The maximum zone-centre phonon frequency without LO shift of Al2InAs2N (I-4m2) depends on the biaxial strain in the (001) plane. We look for the biaxial strain in the (001) plane at which it equals 434.2 cm⁻¹, within 2.0 cm⁻¹. All runs use PBEsol in VASP 6.6.1. Only the settings -1, 0, +1 and +2 % are available for the calculations.

At +2 %, the calculation gives 413.6 cm⁻¹. A first result below the target at the outermost setting leaves only one direction open. The search therefore turns to +1 % and finds 422.5 cm⁻¹. We draw a straight line through the last two results. It meets the target near -0.3 %. We run at 0 %, the closest setting, and get 433.4 cm⁻¹. That is close enough to 434.2 cm⁻¹. No further run is needed.